### Finding the pressure that gives WMoSeS3 (P3m1) a wanted minimum direct gap

This entry determines, by GFN1-xTB calculations in tblite 0.8.0, the pressure at which WMoSeS3 (P3m1) attains a minimum direct gap of 1.627 eV within 0.010 eV. I can only run calculations at the following settings: 0, 1, 2 and 3 GPa.

Beginning with 0 GPa, I get 1.594 eV.

I began at an extreme setting, and the value came out too low. That leaves the settings on a single side, and of these I take 1 GPa next. The result is 1.647 eV. No available setting meets the target. The neighbouring settings 0 GPa and 1 GPa give results on either side of 1.627 eV, and neither is close enough. I report 1 GPa as the closest, with 1.647 eV, and estimate by linear interpolation that the target would be reached at about 0.6 GPa.